At what strain along [0001] under uniaxial stress does InAlN2 (R-3m) get a minimum direct gap of 3.41 eV, within 0.02 eV? Calculations with HSE06@PBE in GPAW answer that. The crystal structures had been relaxed with LDA before these calculations. Runs were only possible at 0, +0.75, +1.5 and +2.25 %, so the answer is limited to those points.

First try: 0 %, which gives 3.72 eV. With the first run at the end of the range already too high, the search could only move one way. Running +1.5 % gave 3.53 eV. From a linear estimate through the last two runs, the target should be near +2.45 %. The closest available setting, +2.25 %, gives 3.41 eV. That matches 3.41 eV within tolerance, so the search is done.